## Search over pressure for a chosen mean nearest-neighbour distance of Cs2IF (R-3m)

We want the pressure at which Cs2IF (R-3m) has a mean nearest-neighbour distance of 3.15 Å, to within 0.01 Å. To find it we run MACE-MPA-0 in MACE at several settings. The setup allows runs at 0, 1.5, 3, 4.5 and 6 GPa and at nothing in between.

Starting point: 0 GPa, which gives 3.33 Å. The value so far is too high. Since pressure usually brings the atoms closer together, the next setting to try is 1.5 GPa, which gives 3.23 Å.

A straight line through the last two runs reaches the target at about 2.7 GPa. The nearest setting we can use is 3 GPa, and it gives 3.15 Å. That meets the target of 3.15 Å within the tolerance, so no further runs are needed.